**Screening films that contain aluminium by band gap**

Target: a band gap of 1.814 eV, within 0.070 eV. Candidates: 16 films that contain aluminium. Each is calculated in turn with PBEsol, using VASP. From earlier calculations, the candidates have the following mean nearest-neighbour distances:

```
candidate          crystal structure                    film  mean nearest-neighbour distance (Å)
AlP(110)                 zinc blende                  17.4 Å                                2.352
AlGaHgO4(11-20)                  R3m                   4.7 Å                                1.832
AlGaO3(001)                     C2/m                   5.6 Å                                1.780
AlCoO3(0001)                     R-3                  12.9 Å                                1.830
AlGa2SbAs2(010)                 Imm2                  10.3 Å                                2.480
AlGa3InAs5(010)                 Imm2                   4.1 Å                                2.421
AlCo2Ni(100)                  I4/mmm                   5.3 Å                                2.438
AlAg2(0001)                        –  7 Å, Ag at the surface                                2.801
AlGaNi2(110)                 Heusler                   6.1 Å                                2.437
Al2InBP4(11-20)                 P3m1                   5.6 Å                                2.214
Al5As3P2(11-20)                  R3m                   5.9 Å                                2.394
Zr2Al(11-20)                P6_3/mmc                   4.9 Å                                2.871
Al3Ag(010)                      R-3m                   5.8 Å                                2.711
AlGa4As3P2(11-20)                R3m                   5.9 Å                                2.383
AlInSbP(11-20)                   R3m                   6.4 Å                                2.470
Al2CoNi(100)                    P2_1                   4.6 Å                                2.341
```

Earlier results for films that contain aluminium show that those with a larger mean nearest-neighbour distance mostly have a smaller band gap. This guides the choice.

AlGaNi2(110) is calculated first and gives 0.000 eV. Since the value is too low, the next candidate has a smaller mean nearest-neighbour distance: AlGaO3(001), with 1.780 Å. Result: 2.122 eV. Linear estimate from the last two results: mean nearest-neighbour distance about 1.875 Å. The nearest remaining candidate, AlGaHgO4(11-20) at 1.832 Å, gives 1.834 eV. This matches the target of 1.814 eV, so this crystal is the one sought. The search ends after three runs.